### Screening crystals of space group P4/mmm that contain iridium for a chosen value of bulk modulus

I want to find which of 11 crystals of space group P4/mmm that contain iridium has a bulk modulus of 217.9 GPa, within 3.0 GPa. I calculate the bulk modulus one candidate at a time with PBE in VASP 6.6.1.

Earlier calculations give the following formation energy for the candidates:

```
candidate  formation energy (eV/atom)
TiAlIr2                         -0.91
Al3RhIr2                        -0.99
TaCo2Ir                         -0.39
TiIrSi2                         -0.53
MnIr                            -0.25
AlCo2Ir                         -0.21
IrRu                            -0.03
Al2RhIr                         -1.02
NiIr                             0.04
PdIr                             0.19
Al2CuIr                         -0.57
```

I rely on a trend seen in earlier results for crystals of space group P4/mmm that contain iridium: those with a higher formation energy mostly have a higher bulk modulus.

I start with IrRu, which gives 333.0 GPa. That is too high, so I take a crystal with a lower formation energy: Al2RhIr, with -1.02 eV/atom. It gives 213.2 GPa. Drawing a straight line through the two most recent results, the target corresponds to a formation energy of roughly -0.98 eV/atom. Of the candidates left, Al3RhIr2 (-0.99 eV/atom) is nearest, and its result is 218.7 GPa. I stopped here, since this crystal fits the target of 217.9 GPa.